Looking for the right density among crystals of space group Cm

In this exercise, we search 10 crystals of space group Cm for one with a density of 3.392 g/cm³, to within 0.100 g/cm³. Each candidate is calculated separately with PET-OMat-S+D3(BJ) in UPET. For every candidate, the mean atomic mass is known in advance. Here are the values:

```json
[
  {"candidate": "BiSb3Te5Se", "mean atomic mass (u)": 129},
  {"candidate": "AlGa3S6", "mean atomic mass (u)": 43},
  {"candidate": "Zn2SO", "mean atomic mass (u)": 45},
  {"candidate": "AlGaIn4Sb6", "mean atomic mass (u)": 107},
  {"candidate": "Cd4Te3Se", "mean atomic mass (u)": 114},
  {"candidate": "BiPN2Cl4", "mean atomic mass (u)": 51},
  {"candidate": "Ga3AlN4", "mean atomic mass (u)": 37},
  {"candidate": "Al3BN4", "mean atomic mass (u)": 18},
  {"candidate": "TaNb2Bi3", "mean atomic mass (u)": 166},
  {"candidate": "Al3B2SbAs4", "mean atomic mass (u)": 52}
]
```

Earlier results tell us something useful here: among crystals of space group Cm, the density is mostly higher when the mean atomic mass is higher. The choice of candidates follows this trend. For AlGaIn4Sb6, our first candidate, the calculation gives 5.405 g/cm³. The result is above the target. We therefore pick a crystal with a lower mean atomic mass, Al3B2SbAs4 (52 u), and get 4.342 g/cm³. That is too high, so the next candidate should have a lower mean atomic mass: Ga3AlN4, with 37 u. It gives 5.399 g/cm³. With Ga3AlN4, the result moved the wrong way. The rule of thumb does not always hold, so other things besides the mean atomic mass matter. The search continues. We need a lower result, which points to a lower mean atomic mass. Al3BN4, with 18 u, gives 3.336 g/cm³. We are within the tolerance now, so the search stops here with this crystal after four runs.